We ask at which biaxial strain in the (001) plane the band gap of Ba2TiSnO6 (P4/mmm) reaches 2.6 eV, within 0.1 eV. We answer this with PBE calculations in GPAW. Calculations are available only at -3, -2, -1 and 0 %.

The initial setting is 0 %. It yields 2.2 eV. The opening run, at an extreme setting, returns too low a value. This leaves settings on one side only. With -2 %, the result is 2.4 eV. The previous step helped but did not reach the target. We extend to -3 %, which gives 2.6 eV. The target, 2.6 eV, is thus met within the tolerance. In total the search took three runs.